## Search over pressure for a chosen maximum zone-centre phonon frequency without LO shift of GeO2 (rutile)

The aim is to find the pressure that brings the maximum zone-centre phonon frequency without LO shift of GeO2 (rutile) to 818.25 cm⁻¹, with a tolerance of 3.00 cm⁻¹. Runs were done with PBEsol in VASP. Calculations can be carried out at 0, 3, 6, 9 and 12 GPa only.

A first calculation was made at 12 GPa, giving 878.37 cm⁻¹. The first run was made at an extreme of the available settings, and its result was too high. Only settings on one side therefore remain, so 6 GPa was tried next. This gave 849.29 cm⁻¹. A linear estimate from the last two runs puts the target at about -0.4 GPa. The closest setting available, 0 GPa, was used and gives 817.33 cm⁻¹. The target of 818.25 cm⁻¹ is thus met within tolerance, and the search stops here.